Finding the biaxial strain in the (0001) plane at which FeSbO3 (R3c) reaches a set volume per atom

For FeSbO3 (R3c) I look for the biaxial strain in the (0001) plane that brings the volume per atom to 12.440 Å³, give or take 0.020 Å³, using PBEsol in Quantum ESPRESSO 7.5. I can only run the calculations at -0.5, 0, +0.5 and +1 %.

Starting point: 0 %, giving 12.343 Å³.

The last result is too low, and stretching a crystal usually gives it more volume. I therefore chose +1 % as the next setting. Result: 12.562 Å³.

The linear estimate from the last two runs is about +0.44 %. Nearest setting available: +0.5 %. Result: 12.449 Å³.

The result matches the target of 12.440 Å³ closely enough, so I end the search.